I looked for the strain along [110] under uniaxial stress at which LaCuSO (P4/nmm) has a mean nearest-neighbour distance of 2.3563 Å, allowing 0.0007 Å either way, and used PBEsol in VASP for every run. The settings are limited to -3, -1.5, 0, +1.5 and +3 %, so any run has to use one of them.

At 0 %, the first run gave 2.3599 Å.

The value so far is too high. Since stretching a crystal usually moves its atoms apart, I moved to −1.5 %, which gave 2.3565 Å. Since this lies within the tolerance, no further runs were needed. The search took two runs in total.